This search looks for the pressure at which the lattice parameter a of TiNbRu2 (Heusler) equals 6.16 Å, with a tolerance of 0.01 Å. The calculations are done with r2SCAN in GPAW 26.7.0. No setting other than 0, 5, 10 and 15 GPa is available for a run.

The first run, at 0 GPa, gives 6.24 Å. The value so far is too high. Since pressure usually shortens the lattice parameters, the next setting is 5 GPa. It gives 6.19 Å.

The last two runs, joined by a straight line, meet the target near 8.0 GPa. Of the available settings, 10 GPa is closest. It gives 6.16 Å. This meets the tolerance. The search is complete.